# Which strain along [001] under uniaxial stress gives the wanted minimum direct gap for GaAlN2 (P-4m2)

The question was which strain along [001] under uniaxial stress brings the minimum direct gap of GaAlN2 (P-4m2) to 2.775 eV, give or take 0.010 eV. I answered it with revTPSS runs in VASP. The calculations can only be done at -3, -1.5, 0, +1.5 and +3 %, so those are the values to pick from.

The first run, at 0 %, gave 2.676 eV. The value was too low. With one point I didn't know the direction, so I tried +1.5 %. That gave 2.618 eV.

Drawing a straight line through the last two points gives about -2.6 %. The closest I could run was -3 %, which gave 2.775 eV. This lies within the tolerance of the target. The search took three runs.